Finding the biaxial strain in the (001) plane that gives TiC (rock salt) a target basal-plane product of resistivity and mean free path

This search asks at which biaxial strain in the (001) plane the basal-plane product of resistivity and mean free path of TiC (rock salt) reaches 23.18 ×10⁻¹⁶ Ω m², within 0.02 ×10⁻¹⁶ Ω m². PBEsol calculations in the unnamed plane-wave code answer it. For this question, the data set offers runs at -1.6, -0.8, +0.8 and +1.6 % and nowhere else.

The search begins at +1.6 %, which gives 23.52 ×10⁻¹⁶ Ω m². A value that is too high at the outermost setting leaves only one direction open. The search therefore tries -0.8 % next and obtains 23.18 ×10⁻¹⁶ Ω m². The result is close enough to the target, and no further run is needed.